# Finding the pressure that gives Si7Ge2Sn7 (P3m1) a chosen density

The question here is at which pressure the density of Si7Ge2Sn7 (P3m1) comes within 0.010 g/cm³ of 4.866 g/cm³. I answered it with PET-MAD-S 1.6 calculations in UPET. My runs can be set up at 0, 1, 2, 3 and 4 GPa and nowhere else.

The first run, at 0 GPa, gives 4.573 g/cm³. The current value is too low. From physics, pressure raises the density. The next setting is therefore 2 GPa, and there the value is 4.724 g/cm³. A straight line through the last two runs reaches the target at about 3.9 GPa. The nearest setting available is 4 GPa, which gives 4.862 g/cm³. I accepted this value, since it lies within the tolerance, and made no further runs.

The table below lists all runs described above, in the order in which I made them.

```
pressure (GPa)  density (g/cm³)
0                         4.573
2                         4.724
4                         4.862
```